**Search over strain along [001] under uniaxial stress for the target volume per atom of Hf2Ti3N5 (C2/m)**

Runs with PBE in CP2K determine at which strain along [001] under uniaxial stress the volume per atom of Hf2Ti3N5 (C2/m) equals 10.57 Å³, within 0.01 Å³. The available runs cover 0, +0.75, +1.5 and +2.25 % and no other settings.

Starting at +2.25 %, the calculation gives 10.64 Å³. The current result is too high, and stretching a crystal usually gives it more volume. The next run therefore uses +1.5 % and yields 10.60 Å³. From a linear estimate on the last two points, the target lies at about +0.94 %. The run at the nearest setting, +0.75 %, gives 10.56 Å³. The result matches the target of 10.57 Å³ within the tolerance, and the search stops after three runs.